Using SevenNet-l3i5 in SevenNet, we look for the pressure at which MnGeO3 (R-3) reaches a change in volume per atom of -9.0 %, allowing 0.3 % either way. Runs can only be done at the following settings: 5, 10, 15 and 20 GPa.

At 5 GPa, the first calculation gives -2.8 %.

The first run already used the setting at one end of the range, and the result came out too high. That leaves only the settings on one side, so the next run uses 15 GPa, which gives -7.2 %.

A linear estimate based on the last two runs lands at about 19.1 GPa. The run at the nearest setting, 20 GPa, gives -9.0 %.

The target of -9.0 % is met within the tolerance, and the search ends here.